For TiNb2CN2 (I4mm), which strain along [001] under uniaxial stress brings the density to 7.089 g/cm³, within 0.007 g/cm³? We calculate it with PET-OMat-S, using UPET 0.3.1. The settings we can actually compute are -1.6, -0.8, 0, +0.8 and +1.6 %, and no others.

The first calculation is at 0 %, and it gives 7.017 g/cm³.

We are too low at the moment. We know that stretching a crystal usually lowers its density. That points to −1.6 %, which gives 7.088 g/cm³.

The result matches 7.089 g/cm³ within the tolerance, which ends the search after two runs.